Which of 13 crystals of three elements reaches a longitudinal speed of sound of 3.64 km/s, within 0.20 km/s? We answer by computing candidates in turn with MACE-MPA-0 in MACE 0.3.16. The table gives the mean nearest-neighbour distance of the candidates, taken from earlier calculations.

\begin{tabular}{lrr}
\hline
candidate & structure & mean nearest-neighbour distance (Å) \\
\hline
La3InC & Pm-3m & 2.80 \\
Zr5Bi3Sb & P6\_3/mcm & 2.97 \\
ThLaZn4 & Pmmm & 2.85 \\
MnAl2Mo3 & P4mm & 2.61 \\
Sc3AlN4 & P-6m2 & 2.10 \\
SnSiO4 & Pnc2 & 1.79 \\
Mg6Te5Se & P31m & 2.73 \\
FeNi4Pt3 & I4/mmm & 2.62 \\
MnGeO3 & R3c & 1.95 \\
Al2TeS & P4/mmm & 2.78 \\
TaV4C5 & I4/mmm & 2.05 \\
Ca2MgTe3 & Cc & 2.91 \\
TiCo2Ir & P4/mmm & 2.62 \\
\hline
\end{tabular}

Previous results on crystals of three elements indicate that the longitudinal speed of sound is mostly lower where the mean nearest-neighbour distance is larger. The search relies on this trend.

1. We start with SnSiO4, which gives 6.06 km/s.
2. The result is too high. We therefore pick a crystal with a larger mean nearest-neighbour distance: Sc3AlN4, at 2.10 Å. It gives 8.49 km/s.
3. Sc3AlN4 departs from the expected trend. Its result lies further from the target. Other factors besides the mean nearest-neighbour distance must matter. Since the value is above the target, we try Ca2MgTe3, with a larger mean nearest-neighbour distance of 2.91 Å. This gives 3.52 km/s.

The search is complete after three runs, as this crystal meets the target within the tolerance.